We want to find, among 10 crystals that contain germanium, one with a mean nearest-neighbour distance of 2.04 Å (within 0.04 Å). Each candidate is calculated in turn using r2SCAN in the unnamed code. The table below lists the mean atomic mass of each candidate, which is known in advance.

```
candidate,structure,mean atomic mass (u)
YScGe,I4/mmm,69
V2GeC,C2/m,47
GaInGeO4,R3m,46
TaV2Ge6,C222,80
WGeC2,P-4m2,70
Ni8Si7Ge,Cm,46
GeSnSeS,R3m,76
GeSnO4,Cmmm,43
ZnCu2GeTe4,I-42m,97
GeSn2Te3,P-3m1,115
```

In crystals that contain germanium, the mean atomic mass and mean nearest-neighbour distance have tended to move together in earlier results: a higher mean atomic mass mostly means a larger mean nearest-neighbour distance. That guides the search.

The first candidate is TaV2Ge6, with a mean nearest-neighbour distance of 2.59 Å. That is too high, so the next candidate should have a lower mean atomic mass: V2GeC, with 47 u. It gives 2.16 Å. This is too high. Going to a lower mean atomic mass leads to GeSnO4, at 43 u, which gives 1.92 Å. This is too low. Going to a higher mean atomic mass leads to GaInGeO4, at 46 u, which gives 2.00 Å. This crystal matches the target within tolerance, which ends the search.